Picking a crystal by its density of states near the Fermi level from crystals that contain tungsten

The task: among 12 crystals that contain tungsten, find one with a density of states near the Fermi level of 1.0 states/eV per atom, within 0.1 states/eV per atom. Each candidate takes a PBEsol calculation in Elk 10.4.9, run one after another. The structures themselves were relaxed with r2SCAN, not with the method used for the values.

Here are the candidates with their known mean atomic mass:

| candidate | mean atomic mass (u) |
|---|---|
| TaWSi2 (R-3m) | 105 |
| NbW2 (cubic Laves) | 154 |
| RuW (Imma) | 142 |
| TaW2Si3Ge3 (I4mm) | 95 |
| RbWN2F (P4/mmm) | 63 |
| Ta2AlW (P4_2/mmc) | 143 |
| Ta2WB6 (R-3m) | 68 |
| Nb3W2 (Fmmm) | 129 |
| HfNbW2Si4 (Pmm2) | 94 |
| TaCo6W (P4/mmm) | 90 |
| Ta5W3 (P2/m) | 182 |
| MgPt2W (P4/mmm) | 150 |

Earlier results for crystals that contain tungsten show that those with a higher mean atomic mass mostly have a higher density of states near the Fermi level. We use this to guide the choice.

We start with TaWSi2. Its density of states near the Fermi level comes out as 0.7 states/eV per atom. This lies below the target. A crystal with a higher mean atomic mass comes next, namely RuW (142 u), and the result is 1.1 states/eV per atom. This is the crystal we were looking for.